**Screening crystals of space group P-4m2 by transverse speed of sound**

I searched 13 crystals of space group P-4m2 for a transverse speed of sound of 1.008 km/s, allowing 0.100 km/s either way, calculating one candidate at a time with MACE-MPA-0 in MACE. I already had the mean atomic mass of each candidate. The list follows.

\begin{tabular}{lr}
\hline
candidate & mean atomic mass (u) \\
\hline
Ga2PN & 46.11 \\
InAuSb2 & 138.83 \\
TlCuTe2 & 130.78 \\
Nb2Co8CuMo & 68.06 \\
Al3BP2N2 & 22.71 \\
Fe2Ni3Au3 & 109.83 \\
TiSi3C4 & 22.52 \\
Al2PN & 24.74 \\
In2PN & 68.66 \\
GaIn3Pt2 & 134.06 \\
Cs2K3CuTeO2 & 67.36 \\
AlInSbP & 73.63 \\
ZnCoTe2 & 94.88 \\
\hline
\end{tabular}

I chose candidates using a trend from earlier results for crystals of space group P-4m2. Within this group, a higher mean atomic mass is mostly accompanied by a lower transverse speed of sound.

The search began with Fe2Ni3Au3, which gave a transverse speed of sound of 1.980 km/s. To bring the value down, I turned to a crystal with a higher mean atomic mass. That was InAuSb2, at 138.83 u, which gave 1.028 km/s. This crystal is the one I was looking for, so the search ends here.